Goal: a mean nearest-neighbour distance of 2.3656 Å (within 0.0006 Å) for AlGaCo2Cu2As2 (Pm), reached by changing the biaxial strain in the (100) plane. Calculations were done with PET-OMat-S in UPET 0.3.1. Runs were only possible at -1.2, 0, +1.2 and +2.4 %.

A first run was made at 0 % and gave 2.3579 Å. Because stretching a crystal usually moves its atoms apart and the last result was too low, the next setting followed directly: +2.4 %. Its run gave 2.3656 Å. The value was within the tolerance, so we stopped after two runs.